We screen 15 crystals of three elements for a density of 5.739 g/cm³, with a tolerance of 0.200 g/cm³. Each calculation uses PET-OMat-S in UPET and treats a single candidate.

Each candidate is listed with its known mean atomic mass.

| candidate | mean atomic mass (u) |
|---|---|
| Ru3MoGe4 (R3) | 86.2 |
| Nb2PC (P6_3/mmc) | 57.2 |
| Ge3Sn4C (Amm2) | 88.1 |
| Al5GaSb6 (Cm) | 77.9 |
| TiSn3O8 (P2) | 44.3 |
| Ni3Au3Sn2 (Pm) | 125.6 |
| Li2CdAg (F-43m) | 58.5 |
| Si3Ge4C (R3m) | 48.3 |
| KMnO2 (I-42d) | 31.5 |
| MgCr4O8 (F-43m) | 27.7 |
| CaNi4O8 (R-3m) | 31.0 |
| Ti2AlMo (Heusler) | 54.7 |
| Ti2CoW (P4/mmm) | 84.6 |
| Mg3AsN (Pnma) | 32.4 |
| CoSO4 (Cmcm) | 25.8 |

Among crystals of three elements, those with a higher mean atomic mass mostly have a higher density, according to earlier results. The search uses this trend.

The first candidate is Li2CdAg. Its density comes out as 5.425 g/cm³. The result undershoots. A higher mean atomic mass should help, so we take Al5GaSb6 (77.9 u). It returns 4.284 g/cm³. Al5GaSb6 departs from the expected trend. Its result lies further from the target. Other factors besides the mean atomic mass must matter. Since the value is below the target, we try Ge3Sn4C, with a higher mean atomic mass of 88.1 u. This gives 5.560 g/cm³. It matches 5.739 g/cm³ within the tolerance. The search ends after three runs.